For BN (wurtzite), we look for the biaxial strain in the (0001) plane at which the minimum direct gap comes to 7.988 eV, within 0.020 eV. Each run is a calculation with LDA in the unnamed code. Calculations are available only at the following settings: 0, +1, +2 and +3 %.

The search begins at +1 %, where the result is 8.146 eV. Too high, then. One result alone does not show the direction, so the next run is at 0 %. The result is 8.289 eV. A linear estimate from the last two runs puts the target at about +2.1 %. The nearest setting we can use is +2 %, and it gives 7.979 eV. This is within the tolerance of the target, so the search ends here.